Of 10 crystals of three elements, one is sought whose Fermi velocity comes to 2.46 ×10⁵ m/s, within 0.40 ×10⁵ m/s. Each candidate is calculated in turn with PBE in GPAW.

The following table lists the mean nearest-neighbour distance for every candidate, taken from earlier calculations.

| candidate | structure | mean nearest-neighbour distance (Å) |
|---|---|---|
| LiAl2Ir | Heusler | 2.62 |
| Mg2AgAu | Heusler | 2.87 |
| VNiAs | half-Heusler | 2.44 |
| AgIrW2 | Pmm2 | 2.78 |
| Au2PdSn | F-43m | 2.89 |
| NiCu2Sn | Heusler | 2.63 |
| InCuSn | P3m1 | 2.72 |
| LuMgZn2 | Heusler | 2.92 |
| ZrTaSi2 | Pmm2 | 2.67 |
| LiZn2Au | Heusler | 2.70 |

Among crystals of three elements, a larger mean nearest-neighbour distance has mostly gone with a higher Fermi velocity in earlier results, and the search uses this as a guide.

Starting with Au2PdSn, the result is 8.84 ×10⁵ m/s. To lower the result, a crystal with a smaller mean nearest-neighbour distance is taken: LiAl2Ir (2.62 Å). Its result is 7.73 ×10⁵ m/s. This is too high, so the next candidate has a smaller mean nearest-neighbour distance: VNiAs, at 2.44 Å. It gives 1.40 ×10⁵ m/s. No untried candidate has a mean nearest-neighbour distance between 2.44 Å and 2.62 Å, the range in which the results and the search rule place the wanted crystal. The search therefore stops without a find. Of the crystals computed, VNiAs came closest, at 1.40 ×10⁵ m/s.